This search varies the biaxial strain in the (001) plane for HfNb2Pb3O9 (Cmmm) until its mean nearest-neighbour distance comes within 0.001 Å of 2.178 Å. Each run uses PBEsol in Quantum ESPRESSO. Runs are possible only at -1, -0.5, 0, +0.5 and +1 %.

We start at 0 % and get 2.183 Å. With the value too high, the search turns to -1 %, because stretching a crystal usually moves its atoms apart. The run gives 2.171 Å. A straight line through the last two runs reaches the target near -0.42 %. The nearest available setting is -0.5 %, which gives 2.177 Å. The value falls within the tolerance. No further run is needed.